We search for the strain along [010] under uniaxial stress at which the volume per atom of Si2GeSn (Fmm2) equals 26.292 Å³ within 0.010 Å³, using PBE in CP2K 2026.2. Runs can only be done at -1.5, -1, -0.5 and 0 %. Nothing in between is available.

We start at −1 % and obtain 26.201 Å³. We know that stretching a crystal usually gives it more volume. With the value so far too low, the next setting to try is −0.5 %. It gives 26.267 Å³. The target is still ahead in the same direction. At 0 %, the result is 26.333 Å³. The search ends without a setting inside the tolerance. 26.292 Å³ falls between the results for −0.5 % and 0 %. Closest: −0.5 %, with 26.267 Å³. Interpolating linearly between the two gives roughly −0.31 %.